Among 9 crystals that contain indium, we look for one with a shear modulus of 27 GPa, within 2 GPa. The shear modulus is calculated for one candidate at a time with PBEsol in VASP. Previous calculations have established the mean nearest-neighbour distance of every candidate. These values are collected in the following table.

| candidate | mean nearest-neighbour distance (Å) |
|---|---|
| Ga2InSb3 (P6_3mc) | 2.682 |
| RbInSe2 (R-3m) | 2.937 |
| AlIn5As6 (Pmm2) | 2.577 |
| Mg2GaIn3O8 (R-3m) | 2.044 |
| NbIn3N4 (Pm-3m) | 2.305 |
| In3Br2Cl (P-6m2) | 3.189 |
| Al3InP4 (R3m) | 2.383 |
| Ga2InN3 (I-4m2) | 1.990 |
| GaInN2 (P3m1) | 1.993 |

Earlier results for crystals that contain indium show that those with a larger mean nearest-neighbour distance mostly have a lower shear modulus. This trend guides the choice among the candidates. For Al3InP4, tried first, the shear modulus is 42 GPa. This is too high, so the next candidate should have a larger mean nearest-neighbour distance: AlIn5As6, with 2.577 Å. It gives 28 GPa. This result is within the tolerance, and so this crystal is the answer to the search.